## Protocol: the biaxial strain in the (001) plane needed for a target mean nearest-neighbour distance of GaN (rock salt)

The question is at which biaxial strain in the (001) plane the mean nearest-neighbour distance of GaN (rock salt) reaches 2.0321 Å, within 0.0050 Å. I answer it with SevenNet-0+D3(BJ) calculations in SevenNet 0.13.0. The set of settings I can compute is fixed to -4.5, -3, -1.5 and 0 %, and no other setting can be checked.

The first run, at -1.5 %, gives 2.0926 Å. The last run left the value too high. Given that stretching a crystal usually moves its atoms apart, the next setting should be -4.5 %. With it I get 2.0289 Å. That meets the target of 2.0321 Å within the tolerance, and the search ends after two runs.